We look for a minimum direct gap of 3.389 eV, within 0.100 eV, among 11 crystals of space group P-4m2. The candidates are calculated one after the other with r2SCAN+D3(BJ), run in the unnamed code.

Earlier calculations provide a useful starting point. The table lists the volume per atom of every candidate.

```
candidate  volume per atom (Å³)
Ga3AlAs4                 22.462
YTaO4                    11.289
Zr3HfSe8                 23.653
AlGa7P8                  20.025
TaAlO4                    9.725
Zr3HfO8                  11.143
ScTaO4                   10.412
Ga2AsP                   21.158
In2AsP                   26.712
Al2AsP                   21.400
InAlN2                   12.668
```

A trend from earlier results guides the choice. Among crystals of space group P-4m2, those whose volume per atom is larger mostly have a minimum direct gap that is smaller. The first candidate is Al2AsP, which gives 1.797 eV. That is too low, so next we pick a crystal with a smaller volume per atom: InAlN2, at 12.668 Å³. It gives 1.579 eV. The result for InAlN2 moved away from the target, against the rule of thumb. So the volume per atom is not all that matters. The search goes on. We are below the target, so the next crystal should have a smaller volume per atom. TaAlO4 fits, with 9.725 Å³, and gives 3.530 eV. A linear estimate from the last two results points to a volume per atom of about 9.938 Å³. Among the remaining crystals, ScTaO4 is closest at 10.412 Å³, and it yields 3.443 eV. That is close enough to 3.389 eV, and the search ends with this crystal.